**Crystals of space group P3m1: selection by elastic constant C11**

Target: elastic constant C11 of 68.8 GPa, tolerance 10.0 GPa, among 12 crystals of space group P3m1. Elastic constant C11 is computed per candidate, using PBEsol in the unnamed plane-wave code. Earlier calculations supply volume per atom for all candidates, listed below.

| candidate | volume per atom (Å³) |
|---|---|
| NbVCO | 9.86 |
| TaSiN2 | 10.86 |
| InAuPdSn | 20.81 |
| Hg3Te2S | 31.34 |
| ScAgS2 | 20.05 |
| CaMgZnO3 | 13.56 |
| ZrHf3Al2C2 | 16.46 |
| MgZnHgO3 | 13.36 |
| CuAg2Ru | 14.52 |
| Cu2RhIr | 12.82 |
| Al2InSbP2 | 24.76 |
| AlB2SbP2 | 16.59 |

Among crystals of space group P3m1, earlier results link a larger volume per atom to a lower elastic constant C11 in most cases. The search uses this to pick the next candidate.

1. First candidate: AlB2SbP2. Elastic constant C11: 207.2 GPa.
2. This is too high, so a crystal with a larger volume per atom comes next: InAuPdSn, whose volume per atom is 20.81 Å³. It gives 118.0 GPa.
3. A straight line through the last two results puts the target at a volume per atom of about 23.14 Å³. Closest remaining: Al2InSbP2 (24.76 Å³), giving 117.6 GPa.
4. The result is above target, so Hg3Te2S, with a larger volume per atom of 31.34 Å³, is next. It gives 67.2 GPa.

This crystal is the one the search was looking for.